From a set of 17 crystals of three elements, a crystal with a volume per atom of 10.386 Å³, allowing a deviation of 0.600 Å³, is to be found. Each candidate is calculated individually in VASP at the PBE level.

The following table gives the known mean atomic mass of every candidate.

| candidate | mean atomic mass (u) |
|---|---|
| Cd7SeS6 (R3m) | 75.59 |
| Ga3Sb2As (P3m1) | 87.94 |
| Cu3AuO8 (Amm2) | 42.97 |
| ScGa3N4 (P-6m2) | 38.77 |
| VRe3P4 (Pmm2) | 91.68 |
| VIrSi (P-62m) | 90.42 |
| CrAgAu (Cmcm) | 118.95 |
| ScPO4 (I4_1/amd) | 23.32 |
| Sc2Co3As4 (I4/mmm) | 62.93 |
| Si4GeC3 (P3m1) | 27.63 |
| La2Mn5B2 (R-3m) | 63.79 |
| CuAuSn2 (P3m1) | 124.48 |
| Nd2CdNi2 (P4/mbm) | 103.66 |
| NdYCr6 (R3m) | 68.14 |
| ZrPb3F10 (Pmmm) | 64.49 |
| Nb2VN3 (P-62m) | 46.46 |
| Sc2AlAg (F-43m) | 56.19 |

For crystals of three elements, it is known from earlier results that a higher mean atomic mass is mostly accompanied by a larger volume per atom. This trend is used to select the next candidate.

The search starts with Ga3Sb2As, which gives 27.929 Å³. A lower mean atomic mass is sought in the next candidate because the last result lies above the target. This leads to Si4GeC3, with 27.63 u, which gives 13.590 Å³. This result is above the target, so a crystal with a lower mean atomic mass is taken next: ScPO4, whose mean atomic mass is 23.32 u. It gives 10.805 Å³. The target is thereby met within the tolerance, and this crystal is taken as the one looked for.